Find the thickness of a film with (0001) faces for which the mean nearest-neighbour distance of TiNiO3 (R-3) equals 1.870 Å, within 0.004 Å. The calculations use PBEsol and run in the unnamed code. A calculation is possible at 4.5, 9, 13.6 and 18.1 Å, but at no other setting.

The first setting is 13.6 Å. The value there is 1.882 Å. The value exceeds the target. A second point is needed to see the trend. At 18.1 Å we get 1.888 Å. The last step went the wrong way. So the next run is at 9 Å, on the other side. It gives 1.869 Å. The result lies within the tolerance. We are done after three runs.

All runs so far are collected in the following table, in order.

| thickness (Å) | mean nearest-neighbour distance (Å) |
|---|---|
| 13.6 | 1.882 |
| 18.1 | 1.888 |
| 9 | 1.869 |